At which biaxial strain in the (001) plane does the volume per atom of Si7C (P-43m) come to 16.15 Å³, within 0.04 Å³? We answer this with Tersoff runs in LAMMPS. We can run the calculations only at -4.5, -3, -1.5 and 0 %.

First run at 0 %: 16.96 Å³.

We know that stretching a crystal usually gives it more volume. With the value too high, the next setting is -1.5 %, and it returns 16.70 Å³.

A straight line through the last two runs reaches the target at about -4.7 %. The nearest available setting is -4.5 %, and it gives 16.18 Å³.

The value is close enough to 16.15 Å³, so the search closes after three runs.